This search sought the strain along [001] under uniaxial stress giving Sc4CoIr7 (C2/m) a volume per atom of 16.559 Å³, within 0.007 Å³. All runs used MACE-MPA-0 with MACE 0.3.16. Runs were possible only at 0, +0.8, +1.6 and +2.4 %.

A first calculation at +1.6 % returned 16.508 Å³. The value so far was too low. Since stretching a crystal usually gives it more volume, the next run used +2.4 %, which gave 16.556 Å³. As this lay within the tolerance, the search stopped here, having used two runs.